Picking one of the films that contain tungsten by its surface energy

Which of 12 films that contain tungsten has a surface energy of 2.58 J/m², within 0.09 J/m²? The surface energy is calculated with MACE-MPA-0 in MACE, one candidate at a time. The mean nearest-neighbour distance of each candidate is known from earlier calculations:

```
candidate,crystal structure,film,mean nearest-neighbour distance (Å)
Rh3W(0001),P6_3/mmc,4.3 Å,2.5843
NbWC(11-20),P3m1,6.2 Å,2.0832
TiWO5(100),Pmn2_1,9.5 Å,1.8327
WSiGe(010),Cmcm,8.1 Å,2.5728
NiPtW(100),Imm2,6.8 Å,2.5785
WAs(110),I4_1md,4.7 Å,2.5405
FeW3(110),Fm-3m,4.4 Å,2.5077
WMo(010),Cmmm,11.2 Å,2.7144
HfCoW(110),Fmmm,6.4 Å,2.5297
WSiC2(11-20),P6_3mc,4.7 Å,1.8842
CuWO4(001),P2/c,5.0 Å,1.8192
TiW(100),Cmmm,7.8 Å,2.6926
```

Among films that contain tungsten, a larger mean nearest-neighbour distance has mostly gone with a higher surface energy in earlier results. The search uses this to pick candidates.

For TiWO5(100), the first candidate, the result is 0.61 J/m². Too low, so a larger mean nearest-neighbour distance is wanted next. NiPtW(100), with 2.5785 Å, gives 2.62 J/m². So this crystal meets the target 2.58 J/m², and no further candidates need to be checked.